Calculations with r2SCAN, run in VASP, are used to find the biaxial strain in the (001) plane that brings the mean nearest-neighbour distance of Cd3Te2S (Cm) to 2.652 Å, allowing 0.002 Å either way. The calculations can only be run at a fixed set of settings, however: -2.4, -1.2, 0, +1.2 and +2.4 %.

Starting at 0 %, we obtain 2.669 Å. So far the value is too high. Since stretching a crystal usually moves its atoms apart, the next setting to try is -2.4 %, which gives 2.652 Å. That is within the tolerance, so the search stops here.